Suppose we want the volume per atom of Cs2AgBiBr6 (Fm-3m) to be 31.9 Å³, give or take 0.2 Å³. What pressure is needed? Calculations with PET-OMAD-S, using UPET, will tell us. We are limited to a fixed set of settings here, namely 0, 1.5, 3 and 6 GPa, so no other values can be chosen.

At 0 GPa, the first run comes out at 35.0 Å³. So far the value is too high. Since pressure lowers the volume per atom, the next setting to try is 3 GPa, which gives 32.0 Å³. That falls within the tolerance, and the search is complete.